The share of Sr replaced by Ca at which SrO (rock salt) reaches a target Debye temperature

We searched for the share of Sr replaced by Ca at which the Debye temperature of SrO (rock salt) equals 591.7 K to within 10.0 K. All runs used PBEsol as implemented in Quantum ESPRESSO 7.5. Calculations are available only at 0, 25, 50, 75 and 100 %.

A first calculation at 50 % yielded 524.3 K. Since one run alone gives no direction and the value was too low, a second run followed at 75 %. It yielded 584.9 K. This meets the tolerance. In total, the search required two runs.